We look for the strain along [11-20] under uniaxial stress that brings the volume per atom of TiSi3C4 (P3m1) to 11.19 Å³, allowing a tolerance of 0.02 Å³. The calculations use GFN1-xTB in tblite 0.8.0. Calculations are available only at -4.5, -3, -1.5 and 0 %, so the answer has to be one of these settings.

A first calculation at 0 % yields 11.32 Å³. At present the result is too high. We know that stretching a crystal usually gives it more volume, and this points towards -3 %. That setting gives 11.15 Å³. Between -3 % and 0 % the result must cross the target. At -1.5 %, within that interval, we obtain 11.24 Å³. The target of 11.19 Å³ lies between the results for -3 % and -1.5 %, which are neighbouring settings, but neither result is within the tolerance. The closer of the two is -3 %, at 11.15 Å³. A straight line between them would reach the target at about -2.3 %.